The question was which of these 11 crystals of space group Pm-3n has an elastic constant C12 of 106.24 GPa, give or take 2.00 GPa. I ran the candidates one by one with PET-OMAD-S in UPET.

Here is the volume per atom of each candidate from earlier calculations.

```
candidate,volume per atom (Å³)
Ta3Sn,18.12
AgMo3,15.42
Cr3Sn,13.22
GaMo3,14.80
V3Ge,13.00
Hf3Ge,19.44
Cr3Si,11.13
Nb3Au,17.32
Mo3Si,14.35
Ta3Sb,17.98
W3Si,14.72
```

Earlier results for crystals of space group Pm-3n show that those with a larger volume per atom mostly have a lower elastic constant C12. I used that to pick the next candidate. The first candidate was GaMo3. Its elastic constant C12 came out at 124.23 GPa. That is too high, so I picked a crystal with a larger volume per atom: Nb3Au, at 17.32 Å³. It gave 113.98 GPa. From the last two results, a linear estimate suggests a volume per atom of about 19.22 Å³. So I ran Hf3Ge, whose volume per atom of 19.44 Å³ is closest. That gave 57.64 GPa. The last two results, on a straight line, call for a volume per atom near 17.61 Å³. Among the remaining crystals, Ta3Sb is closest with 17.98 Å³. Its result was 106.26 GPa. This one fits, so I stopped here.